In this example we ask at which pressure the change in volume per atom of SnTe (Pnma) reaches -10.492 %, within 0.300 %. We answer the question with calculations using rev-vdW-DF2 in VASP 6.6.1. The calculations can be carried out only at the following settings: 1, 2, 3 and 4 GPa.

To begin with, we try 3 GPa, and the result is -8.377 %.

Because the value is too high and one run gives no sense of direction, we make a second run, at 4 GPa. This gives -10.305 %.

Since this value is close enough to the target of -10.492 %, the search is complete. It took two runs.